The question addressed here is which of 11 crystals of space group I4/mmm reaches a transverse speed of sound of 2.4 km/s, with a tolerance of 0.1 km/s. It is answered by calculating the transverse speed of sound with PET-OMAD-S in UPET, candidate by candidate.

Each candidate is listed below with its previously known mean atomic mass.

| candidate | mean atomic mass (u) |
|---|---|
| ZrTi2C3 | 37.2 |
| CaRh2Si2 | 60.4 |
| LaRh2Si2 | 80.2 |
| Pd8Mo | 105.3 |
| La3Te2S | 117.3 |
| LuOs2Si2 | 122.3 |
| CuAuSn | 126.4 |
| ZnSn4Te5 | 117.8 |
| Ti2Ag | 67.9 |
| Ta3W2C5 | 97.1 |
| TiH2 | 16.6 |

The search is guided by earlier results for crystals of space group I4/mmm: in these, a higher mean atomic mass is mostly accompanied by a lower transverse speed of sound.

The initial calculation, for La3Te2S, returns 1.6 km/s. This lies below the target. With its lower mean atomic mass of 97.1 u, Ta3W2C5 is calculated next and gives 3.1 km/s. Linear estimation from the two latest results points to a mean atomic mass near 106.5 u. The remaining candidate closest to this is Pd8Mo (105.3 u), for which the result is 2.4 km/s. The deviation from the target is within the tolerance, which identifies this crystal as the one sought.